The question is at which pressure the change in volume per atom of Pt3Sn (Cu3Au type) reaches -4.4 %, within 0.2 %, and PBEsol calculations in VASP are used to find it. We can run the calculation at 3, 6, 9 and 12 GPa and at no other setting.

At 6 GPa, the first result is -2.4 %. The result lies above the target, and a second run at 9 GPa is needed to see which way the value moves. It comes out at -3.5 %. From a straight line through the last two runs, the target should be met at around 11.5 GPa. The closest setting is 12 GPa, and it gives -4.5 %. That falls within the tolerance, so no further runs are needed.